The task is to set the strain along [110] under uniaxial stress so that the mean nearest-neighbour distance of TiAl (P4/mmm) is 2.8199 Å, give or take 0.0008 Å. We use MACE-MPA-0 calculations in MACE 0.3.16. Only the following settings are possible for the runs: 0, +0.75, +1.5 and +2.25 %.

We start at +1.5 %. The result is 2.8276 Å.

It is known that stretching a crystal usually moves its atoms apart. The current value is too high, so the next setting was +0.75 %. This run gave 2.8200 Å.

This result is within the tolerance. The search took two runs in total.